Search among crystals that contain iron for a chosen net spin moment per atom

The question here is which of 12 crystals that contain iron has a net spin moment per atom of 0.398 μB, within 0.040 μB. The net spin moment per atom was calculated with WC in GPAW, for one candidate at a time.

The following table lists the mean nearest-neighbour distance of each candidate, taken from earlier calculations.

```
candidate    structure  mean nearest-neighbour distance (Å)
FeNi3       Cu3Au type                                2.476
FeNiP            P-62m                                2.216
InFe6Si           R-3m                                2.383
Fe6SiSn           R-3m                                2.375
Fe3Ge       Cu3Au type                                2.547
CrFe3             R-3m                                2.424
Fe4Co2SiGe       P-4m2                                2.420
FeF2          P4_2/mnm                                1.981
CrFe3           P4/mmm                                2.429
FeNiSb           P-62m                                2.504
Fe6SiGeSn          P-6                                2.389
FeNiAs           P-62m                                2.323
```

For crystals that contain iron, earlier results indicate that the net spin moment per atom is mostly larger where the mean nearest-neighbour distance is larger. The choice of candidates follows this trend. A first calculation for FeNi3 gives 1.178 μB. Since the result is too high, we moved to a smaller mean nearest-neighbour distance and calculated FeNiP (2.216 Å), obtaining 0.405 μB. This crystal therefore meets the requirement, and no further candidates need to be calculated.